Task: tune the share of Se replaced by S until Ga2CuPSe2 (I-4m2) has a transverse speed of sound of 2.727 km/s, within 0.020 km/s. All runs are HSE06 in the unnamed plane-wave code. The available settings are limited to 0, 25, 50, 75 and 100 %, and the answer must be sought among these.

First run at 75 %: 3.033 km/s. Above target. A second run at 25 % should show the direction. It gives 2.814 km/s. Going by a linear estimate, about 5 %. The nearest setting is 0 %, giving 2.722 km/s. Close enough to 2.727 km/s, so we're done.